Search over strain along [001] under uniaxial stress for the uniaxial stress of HfO2 (P4_2/nmc)

The aim was a uniaxial stress of −7.13 GPa for HfO2 (P4_2/nmc), with a tolerance of 0.60 GPa, reached by varying the strain along [001] under uniaxial stress. All runs were done in Quantum ESPRESSO 7.5 at the PBEsol level. Runs were available for -2, -1, +1 and +2 %, and only for these.

The run at −1 % came first and yielded −3.37 GPa. It is known that more stretching needs more tensile stress. With the value too high, −2 % was chosen next and gave −7.09 GPa. This was within the tolerance, and the search ended after two runs.